Screening films that contain silicon for a target work function

This search looks among 11 films that contain silicon for one whose work function is 4.225 eV within 0.040 eV, calculating candidates one by one with LDA in CP2K.

The candidates and their mean nearest-neighbour distances, known from earlier calculations, are listed below.

```
candidate,crystal structure,film,mean nearest-neighbour distance (Å)
Ti5Cu2Si3(010),–,"9 Å, Cu at the surface",2.4276
ZrCo2Si2(100),I4/mmm,7.4 Å,2.3034
Al2Ni3Si(110),–,"12 Å, Si at the surface",2.3889
CoSi(001),P2_13,8.8 Å,2.2652
Ni3CuSiSn(001),–,"13 Å, Si at the surface",2.3670
TiNiSi2(100),Pmn2_1,3.8 Å,2.3249
La2GaCo2Si(100),–,"8 Å, Ga at the surface",2.4377
TiSi2(001),Fddd,4.3 Å,2.4520
NaAlSi(100),P4/nmm,10.3 Å,2.6695
Ti2SiGe(100),C2/m,4.3 Å,2.5891
CoSi2(11-20),CdI2 type,4.2 Å,2.2294
```

Among films that contain silicon, a larger mean nearest-neighbour distance has mostly gone with a smaller work function in earlier results, which helped direct the search.

The search starts with Ni3CuSiSn(001), for which the work function is 4.557 eV. This is too high, so a crystal with a larger mean nearest-neighbour distance comes next: TiSi2(001), whose mean nearest-neighbour distance is 2.4520 Å. It gives 4.215 eV. This is the crystal that was sought, and the search ends here.